For Cd3Pb3B2C2 (P-6m2), the volume per atom is to reach 16.441 Å³, within 0.100 Å³. The pressure needed for this is found with PET-OMAD-S calculations in UPET 0.3.1. Runs are available only at 0, 4, 8, 12 and 16 GPa.

A first run is made at 0 GPa. The result is 19.111 Å³. The result so far is too high. Since pressure lowers the volume per atom, the next setting is 4 GPa. It gives 18.207 Å³. By a linear estimate from the last two runs, the target lies at about 11.8 GPa. The next run is at 12 GPa, the closest setting. It gives 16.890 Å³. A straight line through the last two points crosses the target at about 14.7 GPa. The run at 16 GPa, the nearest setting, gives 16.392 Å³. The result is close enough to the target. The search took four runs.